The task was to identify which of 10 crystals of space group Pm-3 has a longitudinal speed of sound of 5.0 km/s within 0.1 km/s. The longitudinal speed of sound was computed successively for individual candidates with SevenNet-0 in SevenNet 0.13.0. For each candidate, the mean nearest-neighbour distance is already available from earlier calculations and is given in the table below.

| candidate | mean nearest-neighbour distance (Å) |
|---|---|
| Nb6BiSb | 2.703 |
| V6SnSb | 2.489 |
| V6SiSn | 2.364 |
| Nb6AlIn | 2.637 |
| AlPtMo6 | 2.560 |
| Nb6GaPb | 2.647 |
| Nb6CoRh | 2.608 |
| V6AlSn | 2.423 |
| V6GeSn | 2.398 |
| Nb6GaPt | 2.673 |

For crystals of space group Pm-3, earlier results indicate that the longitudinal speed of sound is mostly lower where the mean nearest-neighbour distance is larger. The search made use of this relation.

The calculation for V6SnSb, taken first, gives 5.3 km/s.

As the result exceeds the target, we turned to a crystal with a larger mean nearest-neighbour distance, namely AlPtMo6 (2.560 Å), which yields 5.9 km/s.

The result for AlPtMo6 runs counter to the rule of thumb, and the mean nearest-neighbour distance therefore cannot be the only consideration. With the value above the target, the search moved to Nb6BiSb, a crystal with a larger mean nearest-neighbour distance (2.703 Å), which gives 4.8 km/s.

Linear estimation from the two most recent results points to a mean nearest-neighbour distance of about 2.677 Å. Among the remaining crystals, Nb6GaPt, with 2.673 Å, is closest and gave 5.0 km/s.

This crystal thus satisfies the target of 5.0 km/s within the tolerance and is the one sought.